At which pressure does the mean nearest-neighbour distance of TiC (rock salt) come to 2.141 Å, within a tolerance of 0.001 Å? This is established through calculations with r2SCAN using the unnamed code. Only the settings 0, 3, 6 and 9 GPa are accessible to calculation.

The first run, at 6 GPa, gives 2.148 Å.

The result so far is too high. The relation that pressure usually brings the atoms closer together determines the side on which the search continues, and the calculation at 9 GPa yields 2.141 Å.

The value falls within the accepted tolerance, which brings the search to an end after two runs.